# Selecting from crystals that contain cadmium by lattice thermal conductivity at 300 K

Among 9 crystals that contain cadmium, one with a lattice thermal conductivity at 300 K of 4.36 W/(m K), within 0.40 W/(m K), is sought. The lattice thermal conductivity at 300 K is obtained with PBEsol in VASP, one candidate per run. For each candidate, the Debye temperature from earlier calculations is given below.

| candidate | structure | elastic Debye temperature (K) |
|---|---|---|
| CdPb2Te2S | P-3m1 | 179.2 |
| Cd4Te3Se | P-43m | 164.8 |
| GaIn3Cd2O8 | R-3m | 374.3 |
| Cd5TeSeS3 | R3m | 190.9 |
| MgCd2S3 | P3m1 | 245.1 |
| Zn2CdS3 | I-4m2 | 296.6 |
| ZnCd2S3 | Imm2 | 254.9 |
| MgCdSeS | P3m1 | 225.7 |
| MgCdHgSe3 | P3m1 | 177.8 |

In earlier results for crystals that contain cadmium, the Debye temperature and the lattice thermal conductivity at 300 K mostly rise together: a higher Debye temperature comes with a higher lattice thermal conductivity at 300 K. This is used to select candidates.

The first candidate is MgCdSeS, with a lattice thermal conductivity at 300 K of 9.16 W/(m K). Since the value is above the target, a crystal with a lower Debye temperature is chosen next. This is Cd4Te3Se (164.8 K), which gives 4.51 W/(m K). The value falls inside the tolerance. This is the crystal the search was for.